## A search among crystals that contain zirconium for a chosen formation energy

Among 9 crystals that contain zirconium, which one has a formation energy of -2.71 eV/atom to within 0.10 eV/atom? We calculate the formation energy with r2SCAN in GPAW, taking one candidate at a time.

We begin from the mean nearest-neighbour distance of the candidates, taken from earlier calculations and given in the table that follows.

```
candidate,structure,mean nearest-neighbour distance (Å)
NaLaZr2O6,Fm-3m,2.2257
Sr2ZrNbO6,P4/mmm,2.1978
ZrS2,P2_1/c,2.5445
ZrWC2,Pmm2,2.2184
ZrHfPb2O6,P4/mmm,2.2406
LiZr,P4/nmm,3.0128
Zr3WSi2Ge2,Pm,2.5857
BaZrPI,R3m,2.8845
ZrO2,P4_2/nmc,2.0644
```

We know from earlier results that, within crystals that contain zirconium, a larger mean nearest-neighbour distance usually comes with a higher formation energy, and we let this guide the choice. For Sr2ZrNbO6, the first candidate, the calculation yields -3.31 eV/atom. Since the value is too low, we choose ZrHfPb2O6, which has a larger mean nearest-neighbour distance of 2.2406 Å. The calculation yields -2.69 eV/atom. This value lies within the tolerance of the target, so this crystal is the one we were looking for.